Tuning the density of states near the Fermi level of ZrHfSiGe (Pmn2_1) by share of Zr replaced by Sc

This page records a search for the share of Zr replaced by Sc that brings the density of states near the Fermi level of ZrHfSiGe (Pmn2_1) to 0.479 states/eV per atom (tolerance 0.009 states/eV per atom), using LDA as implemented in GPAW 26.7.0. Structural relaxation was carried out beforehand with PBEsol, and the resulting structures were used without further change. Calculations are available only at 0, 25, 50, 75 and 100 %.

At 50 %, the initial calculation yields 0.393 states/eV per atom. Being below the target, the first value does not by itself indicate how to proceed, so 25 % is tried next and gives 0.333 states/eV per atom. The last two runs, joined by a straight line, point to approximately 86 %. At 75 %, the closest available setting, the value is 0.438 states/eV per atom. According to a straight line through the last two values, the target should be met at roughly 95 %. The run at 100 %, the nearest setting available, gives 0.473 states/eV per atom. The result is within the tolerance, so no further runs are needed. The search required four runs in total.